## Biaxial strain in the (110) plane as a means to set the band gap of Mg2NF (I4_1/amd)

This section finds the biaxial strain in the (110) plane at which Mg2NF (I4_1/amd) has a band gap of 2.06 eV, within 0.01 eV. The runs use PBEsol in VASP. Values can be obtained at -2, -1, 0, +1 and +2 %, but not in between.

The first run, at 0 %, gives 2.19 eV. The value is too high. The direction is not yet known. A second run at -2 % gives 2.30 eV.

A straight line through the last two points crosses the target at about +2.4 %. The run at +2 %, the nearest setting, gives 2.06 eV. This meets the target of 2.06 eV within the tolerance. The search is complete.